This search looked for a crystal among 13 crystals that contain boron whose longitudinal speed of sound was 7.73 km/s to within 0.20 km/s. Each candidate was calculated separately with PET-OMAD-S+D3(BJ) in UPET.

Each candidate is listed below with its mean atomic mass, which was known before the search.

```
candidate       structure  mean atomic mass (u)
Al2In4B2Sb3As5         Pm                  79.7
Al2BSbAs2           I-4m2                  56.1
Al4B4SbAsP6          Imm2                  33.4
AlBAsN                R3m                  31.7
ScAl3B4N8              Pm                  17.6
B4As3N              P-43m                  35.3
Al4B3As6N             R3m                  43.1
B5SbAs2P2           I-4m2                  38.8
GaAg2BTeSe3            P1                  82.6
AlB2Sb3            C222_1                  69.0
Al2In4B2Sb3As5         P1                  79.7
Zn3GaBN4               Cc                  37.0
AlB3P4              P-4m2                  22.9
```

The choice was guided by earlier results for crystals that contain boron: in most of them, a higher mean atomic mass came with a lower longitudinal speed of sound.

The search began with AlB3P4, whose longitudinal speed of sound came out as 9.35 km/s.

The result was above the target, so the next candidate had a higher mean atomic mass. This was B5SbAs2P2 (38.8 u), which gave 7.63 km/s.

This crystal was within the tolerance of the target, and the search ended after two runs.